## Target mean nearest-neighbour distance: candidates among crystals of space group Imm2 that contain oxygen

The task is to find a mean nearest-neighbour distance of 1.793 Å, within 0.010 Å, among 11 crystals of space group Imm2 that contain oxygen. Candidates are calculated one at a time using PBEsol in VASP 6.6.1.

The table below lists the mean atomic mass of each candidate, which is already known:

| candidate | mean atomic mass (u) |
|---|---|
| AgAu3Bi4O8 | 103.92 |
| Zr4Hf2TiNbO16 | 46.61 |
| Ge2N2O | 37.85 |
| HfGa2Cu2SnO8 | 49.41 |
| Cs3KAg4O4 | 77.78 |
| Hf2SiPbO8 | 60.02 |
| Mg3CdSn2O8 | 39.34 |
| Ta2AlRhO8 | 51.65 |
| RbDyPdO3 | 67.06 |
| ZrSiO4 | 30.55 |
| NbV2WO8 | 42.22 |

In earlier results for crystals of space group Imm2 that contain oxygen, the mean atomic mass and the mean nearest-neighbour distance mostly rose together, with a higher mean atomic mass matching a larger mean nearest-neighbour distance. This informs which candidate comes next.

The calculation for AgAu3Bi4O8, the first candidate, yields a mean nearest-neighbour distance of 2.066 Å. The result exceeds the target. We move to a lower mean atomic mass and take Hf2SiPbO8 (60.02 u), which yields 1.917 Å. To bring the value down, the next candidate has a lower mean atomic mass. This is Zr4Hf2TiNbO16 at 46.61 u, giving 2.036 Å. With Zr4Hf2TiNbO16, the result moved away from the target despite its mean atomic mass. The mean atomic mass is therefore not all that counts, and we continue. Since the value is above the target, we turn to ZrSiO4, with a lower mean atomic mass of 30.55 u. It returns 1.706 Å. From the last two results, a linear estimate points to a mean atomic mass of roughly 34.78 u. Among those left, Ge2N2O is closest with 37.85 u. It returns 1.793 Å. That meets the target of 1.793 Å within the tolerance. The search ends here, after five runs.